The task is to find, among 9 crystals that contain lead, one with a maximum zone-centre phonon frequency without LO shift of 776.0 cm⁻¹ ± 20.0 cm⁻¹. The candidates are calculated one after another with CHGNet 0.3.0 in the chgnet package.

The table below gives the volume per atom of every candidate, taken from earlier calculations.

| candidate | structure | volume per atom (Å³) |
|---|---|---|
| LuVPb2O6 | P4/mmm | 13.9 |
| PbClF | P4/nmm | 21.0 |
| Sr2MnPbO6 | P-3m1 | 15.3 |
| LuTaPb2O6 | P4/mmm | 14.5 |
| PbZrO3 | cubic perovskite | 14.9 |
| CsPbCl3 | cubic perovskite | 37.9 |
| LuNbPb2O6 | P4/mmm | 14.7 |
| LuPb2AsO6 | P4/mmm | 13.7 |
| LuPb2SbO6 | P4/mmm | 14.6 |

For crystals that contain lead, earlier results suggest that a larger volume per atom usually comes with a lower maximum zone-centre phonon frequency without LO shift, so the choice follows that trend.

1. We start with LuPb2SbO6, which gives 734.0 cm⁻¹.
2. This is too low, so a crystal with a smaller volume per atom is taken next: LuVPb2O6, with 13.9 Å³. It gives 848.6 cm⁻¹.
3. The result is above the target. The next candidate should have a larger volume per atom, and LuTaPb2O6 (volume per atom 14.5 Å³) gives 764.0 cm⁻¹.

This matches the target of 776.0 cm⁻¹ within the tolerance. The crystal sought has been found.